At which strain along [11-20] under uniaxial stress does the uniaxial stress of ScAlMgO4 (R3m) reach -2.8 GPa, within 0.3 GPa? Calculations with rigid-ion Morse in LAMMPS answer this. The settings available for runs are -1.6, -0.8, +0.8 and +1.6 %, and no others.

We start at -0.8 %. The result is -1.4 GPa.

The current value is too high. The next setting follows from physics, because more stretching needs more tensile stress. We choose -1.6 %. It yields -2.9 GPa.

This is within the tolerance of the target, -2.8 GPa. The search ends here, after two runs.

An interpolation between the runs puts exactly -2.8 GPa at roughly -1.547 %.